Here is the question. At which pressure does the minimum optical phonon frequency of WC (WC type) reach 595.00 cm⁻¹, within 1.00 cm⁻¹? We answer it with PBEsol calculations in GPAW. There are runs at 0, 2.5, 5 and 7.5 GPa. Those are the only settings we can use.

Start with 5 GPa. The value comes out at 610.72 cm⁻¹. Too high. With only one point, the direction is unclear. A second run at 7.5 GPa gives 618.32 cm⁻¹. The last two runs define a straight line. That line reaches the target around −0.2 GPa. So we go to 0 GPa, which gives 594.97 cm⁻¹. This is close enough to 595.00 cm⁻¹. We are done, after three runs.